Screening films with (0001) faces for ionisation energy

Given 12 films with (0001) faces, we look for one whose ionisation energy equals 6.47 eV within 0.10 eV, calculating candidates one by one with LAK in VASP. The geometries used here come from an earlier relaxation with PBE. For each candidate, the band gap from earlier calculations is:

```
candidate	crystal structure	film	band gap (eV)
SiO2(0001)	P3_221	9.2 Å	4.136
Lu2SO2(0001)	–	12 Å, S at the surface	2.908
MgTiO3(0001)	–	9 Å, Ti at the surface	2.724
Lu2SeO2(0001)	–	12 Å, Se at the surface	1.523
Mg2TiSiO6(0001)	–	9 Å, Si at the surface	4.014
Ge(0001)	P6_3/mmc	13.3 Å, H-capped	0.689
Sn3N4(0001)	P6_3/m	3.5 Å	1.440
Al2O3(0001)	R-3c	8.7 Å	5.442
Mg2TiGeO6(0001)	–	9 Å, Ge at the surface	3.946
Rh2S3(0001)	R-3c	5.3 Å	0.174
Si3N4(0001)	P6_3/m	5.9 Å	2.811
Lu2O3(0001)	–	12 Å, O at the surface	4.524
```

In earlier results for films with (0001) faces, crystals with a larger band gap mostly have a higher ionisation energy. This rule, which applies to films with (0001) faces, directs the search.

The first run concerns MgTiO3(0001) and gives 4.64 eV. This is too low, so a crystal with a larger band gap is tried next: Al2O3(0001), whose band gap is 5.442 eV. It gives 7.04 eV. A straight line through the last two results puts the target at a band gap of about 4.796 eV. Of the remaining candidates, Lu2O3(0001) comes nearest (4.524 eV). It gives 7.07 eV. The result for Lu2O3(0001) moved away from the target, against the rule of thumb. The band gap is therefore not the only factor. The search continues. Since the value is too high, we move to a smaller band gap and calculate Mg2TiGeO6(0001) (3.946 eV), which yields 7.63 eV. Contrary to the expected trend, Mg2TiGeO6(0001) lies further from the target. The band gap alone does not decide the outcome, and we proceed. A smaller band gap is called for, as the last value was too high. For Si3N4(0001), with a band gap of 2.811 eV, the calculation gives 6.41 eV. The condition is satisfied, and the search is complete after five runs.